## Crystals of space group R3m screened for bulk modulus

Among 14 crystals of space group R3m, I searched for one with a bulk modulus of 60 GPa, within 9 GPa. The calculations used PET-OMat-S in UPET, one candidate per run.

Here is the volume per atom of each candidate, taken from earlier calculations.

\begin{tabular}{lr}
\hline
candidate & volume per atom (Å³) \\
\hline
Al3In2Bi5 & 36.20 \\
Al5Sb4As & 28.86 \\
WSi4C5 & 10.98 \\
Zr2W2C3 & 12.84 \\
Li2CdSiGe2 & 19.38 \\
Al4HgAs4Se & 24.69 \\
HfTi3C3N & 10.66 \\
Ga4InSb3As2 & 28.70 \\
SnSeS & 26.05 \\
GaIn3Sb4 & 34.97 \\
CoNiPdPtSi8 & 14.62 \\
ZrHf4CN4 & 11.95 \\
BeCd4Te4Se & 32.23 \\
Zr2Ti5C3N4 & 10.65 \\
\hline
\end{tabular}

Earlier results tell us something about crystals of space group R3m. When the volume per atom is larger, the bulk modulus is mostly lower. I relied on that. The search began with Zr2W2C3. That gives 242 GPa. Too high, so I picked BeCd4Te4Se, whose volume per atom is larger at 32.23 Å³. Its result is 39 GPa. A straight line through the last two points suggests a volume per atom of about 30.22 Å³. So I took Al5Sb4As, at 28.86 Å³, the closest remaining match. That gives 51 GPa. So this is the crystal that meets 60 GPa.